# Identifying a crystal with the required effective hole mass among crystals that contain indium

Among 11 crystals that contain indium, which one has an effective hole mass of 0.575 mₑ, to within 0.060 mₑ? Candidates are calculated one after the other with PW91 in GPAW. All calculations were performed on structures that had been relaxed beforehand with PBE. Earlier calculations provide the minimum direct gap for every candidate, as summarised in the following table.

```
candidate,minimum direct gap (eV)
AlGa5In2N8 (P3m1),0.6
Sc2GaInO6 (P-3m1),2.0
Ga3InO6 (R3),2.0
Sc2GaInS6 (P-3m1),0.4
Sc5InN6 (P2/m),0.6
AlInB2N4 (P3m1),0.6
Sc5AlIn2N8 (P3m1),1.5
Y2ScInN4 (I-4m2),0.9
AlGa2InO6 (Cm),1.7
Sc5In3N8 (Pmm2),1.0
Al2GaInO6 (R3),3.1
```

Among crystals that contain indium, a larger minimum direct gap has mostly been found together with a larger effective hole mass in earlier results, and the search is directed accordingly.

The first calculation is carried out for Sc5In3N8 and yields an effective hole mass of 0.677 mₑ. The target has been exceeded, which calls for a smaller minimum direct gap. The next candidate is AlGa5In2N8, with 0.6 eV, and the result is 0.563 mₑ. With this result the search is complete after two runs. The crystal matches 0.575 mₑ within the tolerance.